The aim here is to find the biaxial strain in the (0001) plane at which WMoS4 (P-6m2) has a mean nearest-neighbour distance of 2.4119 Å, give or take 0.0008 Å. Each run uses PET-OMat-S+D3(BJ) in UPET. The available settings are limited to 0, +0.75, +1.5 and +2.25 %.

The first run, at 0 %, gives 2.4023 Å.

The current value is too low. It is known that stretching a crystal usually moves its atoms apart, so +1.5 % is the sensible next setting. It gives 2.4123 Å. This result is within tolerance, and the search is done.